There are 14 crystals of space group P4/mmm to choose from, and the one wanted has a formation energy of -1.8176 eV/atom, to within 0.0900 eV/atom. Its formation energy is found by calculations with PBEsol in VASP, done for one candidate after another. The mean nearest-neighbour distance of each candidate is already known from earlier calculations and is listed in the table below.

\begin{tabular}{lr}
\hline
candidate & mean nearest-neighbour distance (Å) \\
\hline
Li2AlPTe & 2.5270 \\
ScGaN2 & 2.1819 \\
Ti2ZnAg & 2.7489 \\
Cd2Rh & 2.7106 \\
Sr3Nb2SnO9 & 2.1780 \\
CoNi6Pt & 2.4546 \\
HfNbSn2O6 & 2.1826 \\
TaInGe2O6 & 2.1132 \\
NbTeF2 & 2.1884 \\
Ca2MnCoO6 & 1.9980 \\
ZrTaSi2 & 2.5981 \\
Al2CuRh & 2.5675 \\
Sr2CoAg & 3.1585 \\
LiAl & 2.7021 \\
\hline
\end{tabular}

The choice of candidates was guided by a trend seen in earlier results for crystals of space group P4/mmm: those with a larger mean nearest-neighbour distance mostly have a higher formation energy. HfNbSn2O6 is calculated first, with a result of -2.2587 eV/atom. The result lies below the target, so CoNi6Pt is tried next, as its mean nearest-neighbour distance is larger (2.4546 Å). It gives -0.0246 eV/atom. A linear estimate points to a mean nearest-neighbour distance of about 2.2363 Å. Among the remaining crystals, NbTeF2 is closest (2.1884 Å). For it, -1.7678 eV/atom is found. This is within the tolerance of the target, so this crystal is the one that was looked for.